Strain along [0001] under uniaxial stress and the volume per atom of TaNb3N4 (P-6m2)

At which strain along [0001] under uniaxial stress does the volume per atom of TaNb3N4 (P-6m2) reach 10.748 Å³, within 0.010 Å³? PBEsol calculations in VASP are used to find out. Runs are available only at -1.5, -0.75, 0, +0.75 and +1.5 %.

Run 1 at +0.75 %: 10.699 Å³.

The current value is too low, and stretching a crystal usually gives it more volume. This points to +1.5 % as the next setting. It gives 10.751 Å³. The search is complete after two runs, since this value is within the tolerance.